PBEsol calculations in Quantum ESPRESSO are used to find the pressure at which La2ZnNiSb4 (P-4m2) has a lattice parameter c of 9.85 Å, to within 0.02 Å. Only the settings 0, 2, 4 and 8 GPa are open for runs.

The first run, at 0 GPa, gives 10.34 Å. The last result is too high, and pressure usually shortens the lattice parameters. The next run therefore uses 4 GPa and gives 10.08 Å.

From a linear estimate, the target lies at about 7.5 GPa. Running the nearest setting, 8 GPa: 9.86 Å. The search ends at 8 GPa. Value 9.86 Å, target 9.85 Å, three runs in total.

Runs, in the order made:

| pressure (GPa) | c (Å) |
|---|---|
| 0 | 10.34 |
| 4 | 10.08 |
| 8 | 9.86 |